# Tuning the transverse strain of Mg3MnO4 (C2/m) by strain along [001] under uniaxial stress

At what strain along [001] under uniaxial stress is the transverse strain of Mg3MnO4 (C2/m) equal to -0.15 %, within 0.03 %? PBEsol calculations in the unnamed code give the answer. The available settings are -1.5, -0.75, +0.75 and +1.5 %, and no others can be run.

A run at -0.75 % yields 0.18 %. +1.5 % comes next, because a crystal that is stretched in one direction usually shrinks across it and the value so far is too high. It gives -0.34 %. The last two results, joined by a straight line, hit the target at about +0.68 %. A run at +0.75 %, the nearest setting, gives -0.17 %. This meets the target of -0.15 % within the tolerance, and the search ends after three runs.

For reference, the runs above are listed here in the order they were done.

```json
[
  {"strain (%)": -0.75, "transverse strain (%)": 0.18},
  {"strain (%)": 1.5, "transverse strain (%)": -0.34},
  {"strain (%)": 0.75, "transverse strain (%)": -0.17}
]
```